Calculations with rVV10 in VASP are used to find the biaxial strain in the (0001) plane at which the strain normal to the plane of Al (hcp) comes to 1.51 %, within 0.10 %. The available runs cover -1, -0.5, +0.5 and +1 % and nothing in between.

A first run at +0.5 % returns -0.33 %. The value so far is too low. Since a crystal that is stretched in a plane usually gets thinner across it, the next setting to try is -1 %, which gives 1.55 %. This result falls inside the tolerance, and the search stops here.